Target: an ionisation energy of 1.73 eV, within 0.20 eV. Candidates: 15 films that contain potassium. I calculate them one by one with PBE, in GPAW 26.7.0. Earlier calculations give the band gap of each candidate:

```
candidate       crystal structure                    film  band gap (eV)
K2SiF6(110)                 Fm-3m                   5.8 Å          6.663
CsKTe3(110)                Cmc2_1                  13.9 Å          0.671
KSbO3(11-20)                  R-3                   8.2 Å          2.166
CsKI2(110)                      –  11 Å, K at the surface          3.301
KNaTe(001)                   Pnma                  18.8 Å          1.829
CsKSnCl6(110)               F-43m                  11.1 Å          2.675
KNaGeF6(110)                F-43m                  11.7 Å          5.247
K2PdC2(11-20)               P-3m1                   5.2 Å          0.961
K4NaCl5(100)                 C2/m                  19.1 Å          3.704
KInTe2(101)                I4/mcm                   8.5 Å          1.371
KBH4(110)                   F-43m                   9.5 Å          5.292
K3BrCl2(11-20)              P-6m2                   6.7 Å          3.950
K4BeAsP(11-20)                R3m                   5.7 Å          0.520
K2S3(100)                  Cmc2_1                   7.3 Å          1.620
K2Te(111)            antifluorite                  14.3 Å          2.070
```

For films that contain potassium, I know from earlier results that the ionisation energy is mostly higher when the band gap is larger. I pick candidates accordingly.

I start with KBH4(110). Its ionisation energy comes out at 6.52 eV. The result is above the target, so the next pick has a smaller band gap. That is K2PdC2(11-20), with 0.961 eV, and it gives 1.71 eV. This is the crystal I was looking for.